Searching among crystals of space group R3 that contain arsenic for a target elastic constant C12

Looking for an elastic constant C12 of 34 GPa within 3 GPa among 10 crystals of space group R3 that contain arsenic, calculating one candidate at a time with PET-OMat-S in UPET.

The table below gives the mean nearest-neighbour distance of each candidate, taken from earlier calculations.

| candidate | mean nearest-neighbour distance (Å) |
|---|---|
| SrFeSnAsO6 | 2.0146 |
| AlGa2As3 | 2.4843 |
| SrMnFeAsO6 | 1.9528 |
| In7As6P | 2.6470 |
| Cr2BiAsO6 | 1.9925 |
| SrFeReAsO6 | 1.9737 |
| AlFeBiAsO6 | 1.8939 |
| AlGa5Sb3As3 | 2.5489 |
| In8AsN7 | 2.2064 |
| V3Al3As8 | 2.4750 |

Among crystals of space group R3 that contain arsenic, a larger mean nearest-neighbour distance mostly goes with a lower elastic constant C12 in earlier results. We use that to guide the choice.

1. The first run is SrFeReAsO6, giving 92 GPa.
2. The last result is above the target, so the search moves to a larger mean nearest-neighbour distance. AlGa5Sb3As3, with 2.5489 Å, gives 33 GPa.

This one fits 34 GPa within the tolerance, so the search ends here after two runs.